Calculations with PBEsol in VASP are used to find the share of Al replaced by Sc at which the band gap of AlN (P4_2/mnm) equals 1.9 eV within 0.1 eV. Runs are restricted to 0, 25, 50, 75 and 100 %, and the search is confined to these settings.

The search begins at 0 %, with a result of 3.8 eV. The first run used the setting at one end of the range, and its result was too high. Only settings on one side remain, so the next run used 25 %, which gave 3.0 eV. The last two runs, joined by a straight line, point to about 59 %. At 50 %, the nearest available setting, the result is 2.4 eV.

By a straight line through the last two runs, the target lies at about 71 %. Taking the nearest setting, 75 %, the result is 2.3 eV. The result moved the right way, though not far enough. At 100 %, the next run gives 1.9 eV. That result is within the tolerance, and the search stops after five runs.